The question addressed here is what biaxial strain in the (001) plane gives SnO2 (rutile) a minimum direct gap of 1.21 eV, to within 0.01 eV. Each step is a calculation with AM05+SOC, carried out in VASP. The available settings are limited to -3, -2, -1 and 0 %.

At 0 %, the starting point, the result is 0.93 eV. An undershoot at the very first run, which used the outermost setting, leaves a single direction open. Moving one step in that direction, to -1 %, gives 1.02 eV. From a linear estimate the target should lie at roughly -3.1 %. The run is made at -3 %, the closest available setting, and returns 1.21 eV. This is within the tolerance of the target, so the search ends here.